For 13 crystals of space group R3m that contain nitrogen, the elastic constant C13 is not yet known. The crystal that reaches 157 GPa, within 5 GPa, is located by calculating the candidates successively with PET-OMat-S in UPET.

Listed below is the formation energy of each candidate, as found in earlier calculations.

```
candidate   formation energy (eV/atom)
AlGa4Sb3N2                      0.1866
TiCrCN                         −0.7471
Ga4InSb3N2                      0.1479
HfTi3CN3                       −1.5638
AlIn6As2N5                      0.0559
In4AsP2N                       −0.0329
HfCrCN                         −0.7688
Ga2In2AsN3                     −0.0383
ZrCrCN                         −0.7228
AlGa6P4N3                      −0.2844
Nb3CN                          −0.7007
Hf2Ti3C2N3                     −1.4344
Ga3In2N5                       −0.2242
```

The choice follows a trend seen in earlier results for crystals of space group R3m that contain nitrogen, in which a higher formation energy mostly goes with a lower elastic constant C13. Hf2Ti3C2N3 is calculated first and gives 143 GPa. The value lies below the target. The search therefore turns to HfTi3CN3, whose formation energy of −1.5638 eV/atom is lower, and obtains 156 GPa. This crystal therefore meets the requirement, and the search ends.